Search across crystals of two elements for a given cohesive energy

Which of the 13 crystals of two elements has a cohesive energy of 6.12 eV/atom, to within 0.10 eV/atom? The cohesive energy is calculated for one candidate at a time with PBEsol in VASP 6.6.1. Before these calculations, all structures had been relaxed with AFQMC.

The mean atomic mass of each candidate is already known and is listed below.

| candidate | structure | mean atomic mass (u) |
|---|---|---|
| CdS | zinc blende | 72.23 |
| ZnS | zinc blende | 48.72 |
| Li2O | antifluorite | 9.96 |
| SnC | zinc blende | 65.36 |
| MgO | rock salt | 20.15 |
| BeTe | zinc blende | 68.31 |
| CdF2 | fluorite | 50.14 |
| K2O | antifluorite | 31.40 |
| CdTe | zinc blende | 120.00 |
| AlN | zinc blende | 20.49 |
| PbTe | zinc blende | 167.40 |
| BeO | zinc blende | 12.51 |
| ZnSe | zinc blende | 72.18 |

The search draws on a trend seen in earlier results for crystals of two elements, where a higher mean atomic mass mostly comes with a lower cohesive energy.

The first candidate is SnC, with a calculated cohesive energy of 5.16 eV/atom.

Too low. The next choice is AlN, whose mean atomic mass of 20.49 u is lower, and it yields 6.08 eV/atom.

With this result inside the tolerance, the crystal sought has been found.